The aim is to determine at which pressure the lattice parameter c of Nb2MoO8 (Cmm2) reaches 3.928 Å, within 0.006 Å. This is addressed with calculations at the MS-PBEl level in VASP. Calculations are available only at 0, 2.5, 5 and 7.5 GPa.

A first calculation at 5 GPa yields 3.946 Å. The value obtained so far is too high. Since pressure usually shortens the lattice parameters, the next setting is 7.5 GPa, which gives 3.917 Å. Between the neighbouring settings 5 GPa and 7.5 GPa the result passes through 3.928 Å, but neither setting gives a value within the tolerance. The closest result, 3.917 Å, belongs to 7.5 GPa. A linear estimate places the target at about 6.6 GPa.